Locating the biaxial strain in the (001) plane at which WMo3S8 (Pmm2) reached the desired density

We sought the biaxial strain in the (001) plane at which WMo3S8 (Pmm2) had a density of 5.668 g/cm³, within 0.010 g/cm³, and answered the question with PET-OMat-S+D3(BJ) in UPET 0.3.1. Calculations could be performed at 0, +0.8, +1.6 and +2.4 %, and at these settings alone.

A first run was made at 0 %. It gave 5.749 g/cm³. The value obtained so far was too high. Since stretching a crystal usually lowers its density, the next run used +1.6 %, which gave 5.597 g/cm³. A linear estimate from the last two runs placed the target near +0.85 %. The run was made at the nearest available setting, +0.8 %, and gave 5.672 g/cm³. Since the value was within the tolerance, the search concluded, having required three runs in all.

All calculations mentioned in this section appear below, listed in the sequence in which they were run.

| strain (%) | density (g/cm³) |
|---|---|
| 0 | 5.749 |
| 1.6 | 5.597 |
| 0.8 | 5.672 |